Finding the biaxial strain in the (110) plane that gives K3NbO8 (I-42m) the volume per atom we want

At what biaxial strain in the (110) plane does the volume per atom of K3NbO8 (I-42m) reach 15.27 Å³, to within 0.03 Å³? In this example we answer that question with PET-OMAD-S calculations in UPET. You cannot pick any setting you like, though. A run can be carried out at -2, -1, 0, +1 and +2 % only.

A first run at -2 % returns 14.60 Å³. At the moment the value is too low. It helps to recall that stretching a crystal usually gives it more volume. Following this, we choose 0 %, and the result is 14.96 Å³. Using a linear estimate based on the last two runs, the target should lie at about +1.7 %. We try +2 %, the nearest available setting, which gives 15.26 Å³. This is near enough to 15.27 Å³, so we stop after three runs.